**Search among crystals that contain nitrogen for a target volume per atom**

The aim is to find, among 10 crystals that contain nitrogen, one with a volume per atom of 26.42 Å³ within 0.10 Å³. Candidates are calculated one at a time with PET-OMat-S+D3(BJ) in UPET. The table below gives the known mean atomic mass of every candidate.

| candidate | structure | mean atomic mass (u) |
|---|---|---|
| GaAlN2 | I-42d | 31.18 |
| AlBN2 | Cm | 16.45 |
| Zr3Ge3N8 | R3 | 43.12 |
| ZrSiGeN4 | Cm | 35.42 |
| NaTaN2 | R-3m | 57.99 |
| Si6Ge3Sn3N16 | P1 | 34.52 |
| Al2InN3 | Immm | 35.13 |
| ZnGeN2 | P2_1/c | 41.51 |
| Sr2IN | R-3m | 79.04 |
| Hf3Si3N8 | C2 | 52.27 |

The choice is guided by earlier results for crystals that contain nitrogen: in these, a higher mean atomic mass mostly accompanies a larger volume per atom. The search begins with ZnGeN2. Its volume per atom is calculated as 12.10 Å³. This is too low, so a crystal with a higher mean atomic mass is taken next: Sr2IN, whose mean atomic mass is 79.04 u. It gives 26.39 Å³. This lies within the tolerance of the target, and the crystal is the one looked for. The search ends after two runs.